Target: a density of 9.370 g/cm³ for CoNi3Cu2Sn2 (Pm), within 0.010 g/cm³, to be reached by adjusting the biaxial strain in the (010) plane. Runs use MACE-MPA-0 in MACE 0.3.16. The settings open to us are limited to 0, +0.8, +1.6 and +2.4 %.

Run one is at +2.4 % and gives 9.115 g/cm³. Current result too low, and stretching a crystal usually lowers its density, so the search moves to +0.8 %. Result: 9.280 g/cm³. A linear estimate from the last two runs points to about -0.07 %. The closest available setting, 0 %, gives 9.367 g/cm³. Target reached within the tolerance after three runs, so no further runs are needed.